Which of 12 crystals that contain magnesium has an elastic constant C13 of 26 GPa, within 3 GPa? To find out, I calculated the elastic constant C13 for one candidate at a time. I used MACE-MPA-0 in MACE 0.3.16. For each candidate, the mean nearest-neighbour distance is already known from earlier work. The table shows these values.

```
candidate	structure	mean nearest-neighbour distance (Å)
Mg5TeS4	R-3m	2.65
MgTi6AlC2	P4/mmm	2.26
Mg5Te4Se	R3m	2.74
MgSi2GeN4	I-4	1.88
KYMgN2	P-4m2	2.40
Mg3ZnGe2O8	R-3m	1.89
MgZnCd4O6	P3m1	2.10
Mg6ZnSe7	R-3m	2.73
MgSnSeC	R3m	2.26
Mg3Cd5SeS7	P3m1	2.53
MgGeN2	R3m	1.90
MgZn4SeS4	R3m	2.39
```

We use a trend to guide the search. For crystals that contain magnesium, earlier results link a larger mean nearest-neighbour distance to a lower elastic constant C13 in most cases.

For the first run, I chose MgGeN2. Its calculated elastic constant C13 is 50 GPa. This is too high. The next choice is MgZnCd4O6, which has a larger mean nearest-neighbour distance of 2.10 Å. Its result is 80 GPa. For MgZnCd4O6, the value went further from the target. This does not fit the rule of thumb. The mean nearest-neighbour distance alone does not decide the result. I continued the search. Since the value is too high, the search moves to a larger mean nearest-neighbour distance. The next candidate is Mg3Cd5SeS7, with 2.53 Å. It gives 34 GPa. The last two results define a straight line. On this line, the target lies at a mean nearest-neighbour distance of about 2.60 Å. The next candidate is Mg5TeS4, with 2.65 Å. It gives 37 GPa. The result for Mg5TeS4 moved away from the target, against the rule of thumb. So the mean nearest-neighbour distance is not all that counts. The search continues. Since the value is too high, the search moves to a larger mean nearest-neighbour distance. The next candidate is Mg5Te4Se, with 2.74 Å. It gives 26 GPa. The search ends with Mg5Te4Se. Its value of 26 GPa meets the target.